The goal is a volume per atom of 14.69 Å³ for GaN (rock salt), give or take 0.40 Å³. The question is what share of N replaced by P gets there. We use PBEsol calculations in the unnamed code to find out. Runs were possible at a fixed set of settings only. These were 0, 25, 50, 75 and 100 %.

A first calculation at 100 % gives 16.46 Å³.

The first run sat at one end of the range of settings, and its value was too high. That leaves only settings on one side. The next run uses 75 %. It gives 14.94 Å³. The target is reached, and the search ends after two runs.